Using CHGNet 0.3.0 in the chgnet package, I searched for the strain along [0001] under uniaxial stress at which InGaZnO4 (R3m) has a uniaxial stress of −2.242 GPa, within 0.400 GPa. The available runs are at -3, -1.5, +1.5 and +3 %, and computing at any other setting was not possible.

Starting at +3 %, the result is 4.201 GPa.

Here the physics helps: more stretching needs more tensile stress. With the current value too high, the search moves to −1.5 %, giving −2.005 GPa.

That is within tolerance of the target, so the search stops here.